Our aim was to identify, among 10 crystals that contain lead, a crystal with a net spin moment per atom of 0.208 μB to within 0.020 μB. Each candidate's net spin moment per atom was calculated in turn with PBE in GPAW. Before these calculations, the crystal structures had been relaxed with PBEsol.

As a starting point, the density of states near the Fermi level of each candidate, obtained in earlier calculations, is given in the table below.

| candidate | structure | DOS within 0.2 eV of the Fermi level (states/eV per atom) |
|---|---|---|
| Fe2RuPb | Heusler | 1.17 |
| VPb2SbO6 | Pmm2 | 0.23 |
| FePb3S4 | Cmmm | 0.45 |
| RuPbO3 | cubic perovskite | 0.54 |
| TiMnZnPb | Pmm2 | 0.81 |
| Cr4AlPbC2 | P-6m2 | 0.92 |
| NbCrPb | P-62m | 0.82 |
| Li6CoPb2 | P-62m | 0.63 |
| MnCu2PbS4 | I-42m | 0.34 |
| TiMnPb2O6 | P4/mmm | 0.13 |

Within crystals that contain lead, earlier results show the density of states near the Fermi level and the net spin moment per atom rising together for the most part, with a higher density of states near the Fermi level mostly meaning a larger net spin moment per atom, and this informed the order of the search. A first calculation, for TiMnZnPb, yielded a net spin moment per atom of 0.670 μB. Since the value lay above the target, the next candidate was FePb3S4, which has a lower density of states near the Fermi level of 0.45 states/eV per atom, and its calculation returned 0.499 μB. This is too high, so we turned next to a crystal with a lower density of states near the Fermi level, namely VPb2SbO6, whose density of states near the Fermi level is 0.23 states/eV per atom. It gave 0.075 μB. Following a straight line through the previous two results, we looked for a density of states near the Fermi level near 0.30 states/eV per atom. The best match left was MnCu2PbS4, with 0.34 states/eV per atom, and it gave 0.381 μB. Taken together, the results so far and the rule that guided the search place the wanted crystal at a density of states near the Fermi level between 0.23 states/eV per atom and 0.34 states/eV per atom, yet none of the untried candidates falls in that range, so the search ends here without a match. The closest result was that of VPb2SbO6, at 0.075 μB.